### Choosing the strain along [010] under uniaxial stress at which Zn3TeSeS (Imm2) attains a required density

We want the strain along [010] under uniaxial stress at which Zn3TeSeS (Imm2) has a density of 5.100 g/cm³, within 0.007 g/cm³. To find it, runs are made with PET-MAD-S 1.6 in UPET. A run may be requested at -3, -1.5, 0, +1.5 and +3 %, but not at any other setting.

The first run, at 0 %, gives 5.130 g/cm³. So far the result is too high. Given that stretching a crystal usually lowers its density, the setting on the side indicated is +1.5 %, and it yields 5.098 g/cm³. This is within the tolerance of the target, and the search is complete.